Consider 12 crystals that contain niobium. Using PBEsol in GPAW 26.7.0, we calculate the density candidate by candidate until one reaches 7.401 g/cm³ within 0.300 g/cm³. We begin with the mean atomic mass, already known for each candidate and collected in the table.

| candidate | structure | mean atomic mass (u) |
|---|---|---|
| TaNbW2 | P2/m | 160 |
| Nb4AlTe8 | F-43m | 109 |
| Nb3Pt2Mo3 | R32 | 120 |
| NbSn2SbO6 | Amm2 | 55 |
| NbInS2 | P-6m2 | 68 |
| Ti3Nb3Si2C4 | P3m1 | 44 |
| TaNb2C3 | Immm | 67 |
| Nb2AsP | Pmn2_1 | 73 |
| Mg2Nb | Fddd | 47 |
| TaNbP2 | R-3m | 84 |
| Nb3Pt | Pm-3n | 118 |
| Nb3Au2TeS6 | P-62m | 83 |

For crystals that contain niobium, earlier results indicate that mean atomic mass and density mostly rise together: those with a higher mean atomic mass tend to have a higher density. We let this steer the search.

1. For Nb3Pt, our first candidate, the result is 11.684 g/cm³.
2. We are above the target and therefore move to a lower mean atomic mass. For Nb2AsP, at 73 u, we find 7.421 g/cm³.

This is the crystal we were looking for, and it took two runs to find it.